## Adjusting the transverse speed of sound of Cu (fcc) by pressure

The question addressed here is which pressure gives Cu (fcc) a transverse speed of sound of 2.573 km/s, with a tolerance of 0.006 km/s. The answer is obtained from PBEsol calculations in VASP 6.6.1. Calculations are available only at the following settings: 0, 1.5, 3 and 6 GPa.

The search begins at 0 GPa, where the result is 2.511 km/s. At the extreme setting used first, the computed value is too low. The remaining settings lie on a single side, and 1.5 GPa is taken next. It gives 2.541 km/s. From the last two points, a linear estimate puts the target at roughly 3.1 GPa. Using 3 GPa, the nearest available setting, the calculation gives 2.571 km/s. At 3 GPa, the value of 2.571 km/s is sufficiently close to 2.573 km/s. In total, three runs were needed.